Goal: find which of 11 crystals of three elements comes to a volume per atom of 22.6 Å³, within 0.6 Å³. I ran r2SCAN+D3(BJ) in VASP, one candidate after another. For each candidate the mean atomic mass is already known and given here.

```
candidate,mean atomic mass (u)
GaAlSb2 (Cm),85.06
SrTl2O2 (R-3m),105.68
Cu3Ag3Sn2 (Pm),93.96
Bi3SbTe6 (R3m),151.43
ZrSn3Te8 (Cm),122.35
MgCdS2 (R-3m),50.21
In4Se3S (P1),91.03
In3SbTe6 (R3m),123.18
GaInSe2 (Cm),85.62
SrSnO3 (I4/mcm),50.87
VGe2Sb (P3m1),79.49
```

The choice follows a trend seen earlier among crystals of three elements, where a higher mean atomic mass mostly goes with a larger volume per atom. The first candidate is SrSnO3, and its volume per atom comes out as 13.2 Å³. To bring the value up I chose In4Se3S, with a higher mean atomic mass (91.03 u). It gives 26.1 Å³. From a linear estimate over the last two runs, the mean atomic mass should be about 80.13 u. The closest remaining candidate is VGe2Sb at 79.49 u, which gives 22.5 Å³. This crystal fits the target within the tolerance, and I stopped the search after three runs.